Setting the biaxial strain in the (001) plane to match a wanted volume per atom for La2BiSb3 (Aem2)

Goal of this workflow: a volume per atom of 30.618 Å³ (within 0.070 Å³) for La2BiSb3 (Aem2), reached by adjusting the biaxial strain in the (001) plane. Each run is a PET-MAD-S 1.6 calculation in UPET. Calculations are possible at -3, -2, -1 and 0 %, and at no other settings.

At 0 %, the first calculation comes out at 31.498 Å³. The result so far is too high. Since stretching a crystal usually gives it more volume, the next run moves to -2 %, which gives 30.605 Å³.

Since the value is within the tolerance, the workflow stops at this point. An interpolation between the calculated points puts exactly 30.618 Å³ at around -1.97 %.